## A target work function sought within films that contain niobium

From a set of 11 films that contain niobium, a crystal with a work function of 4.9 eV (tolerance 0.1 eV) is sought. The calculations are carried out with PBEsol in the unnamed plane-wave code, for one candidate at a time. Earlier calculations provide the mean nearest-neighbour distance for every candidate, as given in the following table.

```
candidate          crystal structure    film  mean nearest-neighbour distance (Å)
NbO(110)                       Pm-3m   7.9 Å                                 2.05
Nb4As3P(010)                      Cm   3.4 Å                                 2.47
NbVN2(110)                    Cmc2_1   3.9 Å                                 2.00
TiNbAl2Ru4(11-20)               R-3m   6.4 Å                                 2.55
ZrHfNbN3(11-20)                 P3m1   4.8 Å                                 2.15
Nb2Mo3(010)                     C2/m  13.5 Å                                 2.69
NbB(001)                        Cmcm   7.9 Å                                 2.06
HfTi2NbN4(010)                  C2/m   4.6 Å                                 2.08
NbC(110)                 zinc blende   6.8 Å                                 2.02
Nb3S4(0001)                   P6_3/m   6.7 Å                                 2.38
TiTa2Nb2N5(100)                 C2/m   6.9 Å                                 2.06
```

For films that contain niobium, previous results show a tendency for the work function to be larger where the mean nearest-neighbour distance is larger. This is used to guide the search.

For the first candidate, NbC(110), the calculation yields 4.0 eV. With the value too low, Nb4As3P(010) is chosen next for its larger mean nearest-neighbour distance of 2.47 Å. The calculation returns 5.0 eV. The result is within the tolerance, and the search ends with this crystal.